**Finding the thickness of a film with (11-20) faces that gives BN (wurtzite) a chosen mean nearest-neighbour distance**

The task is to find the thickness of a film with (11-20) faces at which the mean nearest-neighbour distance of BN (wurtzite) reaches 1.463 Å, within 0.002 Å. We answer this with PET-OMAD-S calculations in UPET. Runs are limited to 3.8, 5.1, 6.4 and 7.6 Å, and no other setting can be chosen.

A first run at 3.8 Å yields 1.458 Å. With the first result too low and the first setting already at the edge of the range, there is only one direction left to search. Running 5.1 Å next gives 1.463 Å. That is close enough to 1.463 Å to fall within the tolerance, and the search stops after two runs.